Which biaxial strain in the (11-20) plane gives Zr2TlC (P6_3/mmc) a strain normal to the plane of −1.063 %? The tolerance is 0.100 %. Runs with PBEsol in GPAW settle this. Runs are available only at the following settings: -3, -1.5, +1.5 and +3 %.

At −3 % the result is 1.765 %. The result up to now is too high. The relevant fact is that a crystal that is stretched in a plane usually gets thinner across it. This points toward −1.5 %. At −1.5 % the value is 0.814 %. A linear estimate from the last two runs puts the target near +1.5 %. The run is made at +1.5 %, the closest setting. The result is −0.707 %. The last step went the right way but not far enough. The next run is further on, at +3 %. It gives −1.326 %. Between +1.5 % and +3 % there is no further setting. Their results enclose the target of −1.063 %. Each misses the tolerance. The best available result is −1.326 %, from +3 %. Interpolating linearly gives about +2.4 % for the target.

Table of runs, in order of calculation:

```
strain (%),normal strain (%)
-3,1.765
-1.5,0.814
1.5,-0.707
3,-1.326
```